### Target density among crystals that contain arsenic

Goal: a density of 5.78 g/cm³, within 0.20 g/cm³, among 11 crystals that contain arsenic. One candidate per run, calculated with PBEsol in VASP 6.6.1.

Known mean atomic mass for all candidates:

\begin{tabular}{lrr}
\hline
candidate & structure & mean atomic mass (u) \\
\hline
GaAl3As4 & Pm & 56.29 \\
VCdAsO6 & P-1 & 37.14 \\
AlGa2In2AsP4 & Cm & 59.49 \\
Al3AsN2 & P3m1 & 30.65 \\
LiAg2As & Heusler & 74.40 \\
Al6Sb2AsP3 & C2 & 47.77 \\
Li2Zn2AsP & P-4m2 & 41.76 \\
AlIn5As3N3 & P3m1 & 72.32 \\
GaIn6As6N & R3m & 87.30 \\
Pd3AsP & Pmm2 & 85.03 \\
Ga3In2As5 & Cm & 81.34 \\
\hline
\end{tabular}

Within crystals that contain arsenic, candidates with a higher mean atomic mass have mostly shown a higher density in earlier results, which directs the selection.

First, LiAg2As is calculated. Its density is 7.62 g/cm³.

To lower the result, Al6Sb2AsP3 is tried, with a lower mean atomic mass of 47.77 u. It gives 3.37 g/cm³.

Linear estimate: mean atomic mass of about 62.87 u. Nearest remaining candidate: AlGa2In2AsP4 (59.49 u), giving 4.37 g/cm³.

From a straight line through the last two runs, the target lies near a mean atomic mass of 76.02 u. AlIn5As3N3 (72.32 u) is nearest among the rest and gives 5.88 g/cm³.

With this crystal the target 5.78 g/cm³ is met, and the search ends after four runs.